The aim here is a density of states near the Fermi level of 0.63 states/eV per atom for NbSbBr (P3m1), accurate to 0.01 states/eV per atom, and the setting to vary is the biaxial strain in the (0001) plane. All runs use PBE+D3(BJ) in VASP 6.6.1. The calculations are limited to a fixed set of settings, namely -1, -0.5, 0, +0.5 and +1 %, and no values in between are available.

Starting at -1 %, we find 0.60 states/eV per atom.

The first run used a setting at one end of the available range, and its value came out too low. Only settings on one side remain, so the next run uses -0.5 %. It gives 0.63 states/eV per atom.

That meets the tolerance, and we can stop after two runs.